The volume per atom of BaSrRu2O6 (Fm-3m) was to be brought to 12.62 Å³, within 0.02 Å³, by choice of the biaxial strain in the (001) plane. The runs used SevenNet-0 in SevenNet 0.13.0. The set of settings was fixed in advance at -4.5, -3, -1.5 and 0 %, so runs could be made at these values only.

At 0 %, the first run gave 13.04 Å³. Because stretching a crystal usually gives it more volume and the value so far was too high, the setting -3 % was tried next. It gave 12.76 Å³. A straight line through the last two runs reached the target at about -4.5 %. The nearest setting available, -4.5 %, gave 12.62 Å³. The value lay within the tolerance, which ended the search.